We need the share of Ge replaced by Si that brings the mean nearest-neighbour distance of MnPdGe (P-62m) to 2.461 Å, within 0.005 Å. Runs are made with LDA in VASP. The calculations cover 0, 33.3, 66.7 and 100 %. No other settings are available.

The first run is at 66.7 %. It gives 2.440 Å. Below target. We try 100 % to learn which way to move. It gives 2.421 Å. The last two points, joined by a straight line, hit the target near 30 %. Next run: 33.3 %. Result: 2.460 Å. That meets the target of 2.461 Å within the tolerance. No further runs are needed.